Which of the 11 crystals that contain lithium has an elastic constant C12 of 91 GPa? A result within 3 GPa is accepted, and the elastic constant C12 is obtained for each candidate separately from MACE-MPA-0 calculations in MACE.

For each candidate, the volume per atom has been calculated previously. These values are collected in the table.

| candidate | structure | volume per atom (Å³) |
|---|---|---|
| LiInAsCl | R3m | 26.718 |
| LiTbPb | half-Heusler | 24.624 |
| Li2TaSbO6 | R-3 | 10.904 |
| NaLi3 | Fm-3m | 24.086 |
| Li3NbGa3O8 | R-3m | 10.407 |
| Li4TaNbVBiO12 | R3 | 10.982 |
| LiMg2Sc3In2 | P-4m2 | 22.058 |
| LiScIr4O8 | F-43m | 11.776 |
| CaLi4Se2I2 | P4/mmm | 27.510 |
| CaLi4ZnSn2 | R-3m | 19.951 |
| KLiNbBiO6 | R3 | 13.847 |

For crystals that contain lithium, earlier results indicate that the elastic constant C12 is mostly lower where the volume per atom is larger. This trend is used in choosing the next candidate. CaLi4Se2I2 is calculated first. The result is 14 GPa. As the result is too low, KLiNbBiO6 is taken next, its volume per atom of 13.847 Å³ being smaller. The calculation gives 13 GPa. The outcome for KLiNbBiO6 moves away from the target, so the volume per atom is seen to be an imperfect guide. The search is continued with the remaining candidates. A value below the target calls for a crystal with a smaller volume per atom. The choice falls on Li3NbGa3O8 (10.407 Å³), which yields 90 GPa. The crystal sought has thus been found, after three runs.